The question here is which strain along [1-100] under uniaxial stress brings the volume per atom of WN (WC type) to 10.080 Å³ within 0.005 Å³. It is answered with PBEsol calculations in VASP 6.6.1. At settings other than -1, -0.5, 0, +0.5 and +1 %, no runs could be done.

The first run, at +1 %, gives 10.153 Å³. Up to this point the value was too high. It is known that stretching a crystal usually gives it more volume, so the search moved to 0 % and obtained 10.102 Å³. The last two runs give a linear estimate of about -0.43 %. The nearest setting to this is -0.5 %, where the result is 10.077 Å³. This is within the tolerance, so the search ended after three runs.